### Screening crystals of four elements for a target effective electron mass

Which of 14 crystals of four elements has an effective electron mass of 0.28 mₑ, within 0.02 mₑ? The effective electron mass is calculated for one candidate at a time with PBE in FLEUR. Prior to these calculations, all structures were relaxed using PBEsol. Earlier calculations provide the band gap for every candidate, as given in the following table.

```
candidate,structure,band gap (eV)
Hg2PbSeS2,I-4m2,0.54
SiGeSn2O8,P2/m,1.51
NaAsTeSe,R3m,0.89
ScAl2GaN4,P-42m,3.01
K2AlInTe4,I-42m,1.28
ZnCdH2F2,Cmmm,0.95
KNaHCl,I-4m2,3.76
RbK2Au3Sb2,R3m,1.03
Y2ScInN4,P2/m,0.79
LaYAl2O6,P4/mmm,3.18
Sr2HfSnO6,C2/m,4.22
LuYAl2O6,P4/mmm,2.99
K2MgH2F2,I4/mmm,4.75
Ba2TaAlO6,Fm-3m,3.73
```

In earlier results for crystals of four elements, the band gap and the effective electron mass mostly rise together, so that a larger band gap tends to accompany a larger effective electron mass. This informs the choice of candidate.

The first candidate is Sr2HfSnO6, with an effective electron mass of 0.39 mₑ. Being too high, the last result points to a smaller band gap. Ba2TaAlO6, with 3.73 eV, is calculated next and gives 0.86 mₑ. The value for Ba2TaAlO6 runs counter to the rule of thumb, moving away from the target. Band gap is therefore not the sole guide, and further candidates are considered. Since the value exceeds the target, the next candidate has a smaller band gap. This is Hg2PbSeS2 (0.54 eV), which yields 0.30 mₑ. This crystal therefore meets the requirement, and the search concludes after three runs.